Which of 13 antimony-doped crystals that contain silicon has a substitution energy of 0.86 eV, within 0.20 eV? This is found by calculations with SevenNet-0 in SevenNet, one candidate at a time. Earlier work provides distance to the site's neighbours for each candidate, as listed in the following table.

| candidate | crystal structure | defect | mean distance to neighbours (Å) |
|---|---|---|---|
| Si3N4 | P6_3/m | Sb-doped, cell of 28 atoms | 1.992 |
| Ca2Mg3Si | R-3m | Sb-doped, cell of 24 atoms | 3.068 |
| Y2Al3SiSn | Cm | Sb-doped, cell of 28 atoms | 2.972 |
| UOs2Si2 | I4/mmm | Sb-doped, cell of 40 atoms | 2.665 |
| HfNi2Si2 | I4/mmm | Sb-doped, cell of 25 atoms | 2.484 |
| Hf3Si2 | P4/mbm | Sb-doped, cell of 30 atoms | 2.864 |
| WMoSi2Ge2 | Cmmm | Sb-doped, cell of 36 atoms | 2.759 |
| SnSiO4 | C222_1 | Sb-doped, cell of 24 atoms | 1.949 |
| Mg2Si | antifluorite | Sb-doped, cell of 48 atoms | 2.928 |
| SiGe4Sn5 | R3m | Sb-doped, cell of 30 atoms | 2.899 |
| TiSi | Pnma | Sb-doped, cell of 32 atoms | 2.784 |
| Co2NiSi6 | P-3m1 | Sb-doped, cell of 36 atoms | 2.447 |
| Ti6SiGe2 | P-62m | Sb-doped, cell of 54 atoms | 2.748 |

The choice is guided by earlier results for antimony-doped crystals that contain silicon. In these, a larger distance to the site's neighbours mostly went with a lower substitution energy.

The first candidate is Sb-doped SiGe4Sn5. Its substitution energy comes out as 0.04 eV. Too low a value is found. Next comes Sb-doped WMoSi2Ge2, whose distance to the site's neighbours is smaller, at 2.759 Å. The result is 1.09 eV. The last two results are joined by a straight line. It meets the target near a distance to the site's neighbours of 2.790 Å. So Sb-doped TiSi is taken, at 2.784 Å, and gives 3.48 eV. Against the rule of thumb, Sb-doped TiSi led away from the target. Clearly, the distance to the site's neighbours does not decide everything. Further candidates are tried. As the value is too high, Sb-doped Hf3Si2 is calculated next, its distance to the site's neighbours being larger at 2.864 Å. The result is 0.95 eV. The crystal sought has therefore been found.